Calculations with PBEsol in Quantum ESPRESSO determine at which strain along [100] under uniaxial stress the minimum direct gap of MgZn2O3 (C2/m) comes to 1.788 eV within 0.006 eV. The available settings are limited to -0.8, 0, +0.8 and +1.6 %.

Our starting point is 0 %, with a result of 1.754 eV. This is too low, and a single run does not show which way to go, so we add a run at +1.6 %. It gives 1.675 eV. A linear estimate from the last two runs places the target near -0.69 %. We run the closest available setting, -0.8 %, and obtain 1.792 eV. The search therefore ends after three runs, since the result falls within the tolerance.